The aim is to find which of 11 crystals of space group P2_13 has a mean nearest-neighbour distance of 2.50 Å, within 0.03 Å. The mean nearest-neighbour distance is calculated for one candidate at a time with CHGNet 0.3.0 in the chgnet package. The following table gives the known mean atomic mass of each candidate.

| candidate | mean atomic mass (u) |
|---|---|
| SnO2 | 50.2 |
| SiO2 | 20.0 |
| RuGe | 86.8 |
| GeO2 | 34.9 |
| RuSi | 64.6 |
| NiSi | 43.4 |
| CoSi | 43.5 |
| IrSi | 110.2 |
| HfSO | 75.5 |
| FeGe | 64.2 |
| CrSi | 40.0 |

For crystals of space group P2_13, earlier results show that a higher mean atomic mass mostly goes with a larger mean nearest-neighbour distance, and the choice of candidates followed this trend.

The first calculation, for RuSi, gives 2.40 Å. Too low, so a crystal with a higher mean atomic mass is tried: HfSO, at 75.5 u, which gives 2.25 Å. Against the rule of thumb, HfSO gives a result further from the target. The mean atomic mass alone therefore does not decide the outcome, and the search goes on. Since the value is too low, the next candidate is RuGe, with a higher mean atomic mass of 86.8 u. Its result is 2.50 Å. This is within the tolerance, and the search ended after three runs with this crystal.